The task is to find the pressure at which the Fermi velocity of YZn (CsCl type) reaches 2.93 ×10⁵ m/s, within 0.01 ×10⁵ m/s. We answer this with PBE calculations in GPAW. Calculations are available only at the following settings: 0, 2, 4 and 6 GPa.

A first run at 2 GPa yields 3.00 ×10⁵ m/s. Since the result is too high and a single point says nothing about the direction, we add a run at 0 GPa, which gives 3.07 ×10⁵ m/s. Drawing a straight line through the last two results, we expect the target near 4.0 GPa. We run the closest available setting, 4 GPa, and get 2.93 ×10⁵ m/s. This meets the target within the tolerance, and the search is complete after three runs.